### Search over biaxial strain in the (010) plane for a prescribed volume per atom of Fe2NiPt (Pmmm)

At which biaxial strain in the (010) plane does the volume per atom of Fe2NiPt (Pmmm) come to 12.11 Å³ within 0.02 Å³? This was determined from a series of PBEsol calculations performed with CP2K. Runs are available at -1.6, -0.8, 0, +0.8 and +1.6 % and at no other settings.

We began at 0 %, which yields 12.31 Å³. The value obtained so far is too high. Since stretching a crystal usually gives it more volume, the next run was made at −0.8 %, which gives 12.22 Å³. A linear estimate based on the last two points places the target near −1.78 %. We therefore ran at −1.6 %, the closest setting available, and obtained 12.12 Å³. This meets the target within the tolerance, and the search is therefore complete.